The target is an ionisation energy of 6.52 eV, with a tolerance of 0.20 eV. We compute candidates from 16 films with (100) faces one after the other, using PBE0@PBE in GPAW. Before these calculations, we relax the crystal structures with r2SCAN.

Before the search starts, we list the band gap of each candidate from earlier calculations.

```
candidate      crystal structure             film  band gap (eV)
GeO2(100)                 rutile            4.4 Å           5.20
SrBrF(100)                P4/nmm            8.3 Å           6.12
Si5Ge(100)                  Imm2  3.9 Å, H-capped           3.57
HfNbNO3(100)                P2_1            5.0 Å           4.53
Ag3PS4(100)               Pmn2_1           15.1 Å           3.46
SiGe(100)                   Ama2  5.9 Å, H-capped           2.76
BaZrO3(100)               I4/mcm            6.0 Å           5.56
Si2Sn(100)                 I-4m2  6.1 Å, H-capped           2.32
MgSb2O6(100)            P4_2/mnm            4.7 Å           4.22
Al2BAsP2(100)               Imm2            5.5 Å           1.59
Ga3As2P(100)               I-4m2            6.0 Å           1.63
BaCdAsF(100)              P4/nmm            6.6 Å           1.97
LaLuO3(100)               P2_1/m           11.9 Å           5.65
InI(100)                    Cmcm            7.1 Å           2.91
CsCSN(100)                  Pnma           11.9 Å           5.87
Cd2TeSe(100)              Pmn2_1            6.7 Å           3.14
```

Among films with (100) faces, a larger band gap mostly goes with a higher ionisation energy, according to earlier results. We use this to pick the next candidate.

For GeO2(100), the first candidate, we obtain an ionisation energy of 10.38 eV. This is too high, so we take a crystal with a smaller band gap next: Ga3As2P(100), whose band gap is 1.63 eV. It gives 5.88 eV. A straight line through the last two results puts the target at a band gap of about 2.14 eV. Among the remaining candidates BaCdAsF(100) comes nearest (1.97 eV), and it gives 4.27 eV. For BaCdAsF(100) the value moves the wrong way. The band gap guides the search only in part, and we continue. Since the result is too low, we go to a larger band gap: MgSb2O6(100), at 4.22 eV, gives 9.77 eV. From a linear estimate through the last two points, the target lies at a band gap of about 2.89 eV. InI(100), at 2.91 eV, comes closest and returns 5.89 eV. Drawing a straight line through the last two results, we expect the target at a band gap of about 3.12 eV. The nearest candidate left is Cd2TeSe(100) (3.14 eV), which yields 6.49 eV. The target is met by Cd2TeSe(100), with 6.49 eV. In total we use six runs.